At which strain along [001] under uniaxial stress does the Fermi velocity of NbCrN2 (Pmm2) come to 2.668 ×10⁵ m/s, to within 0.010 ×10⁵ m/s? Calculations with r2SCAN in Quantum ESPRESSO 7.5 are used to answer this. Relaxation of the crystal structures had been carried out beforehand with PBEsol. Calculations are available only at the following settings: -1.2, 0, +1.2 and +2.4 %.

The first run, at +2.4 %, gives 2.593 ×10⁵ m/s.

At the extreme setting used first, the value was too low. This leaves only the settings on one side to be tried. The run at +1.2 % gives 2.666 ×10⁵ m/s.

This meets the target: at +1.2 % the value is 2.666 ×10⁵ m/s, after two runs in total.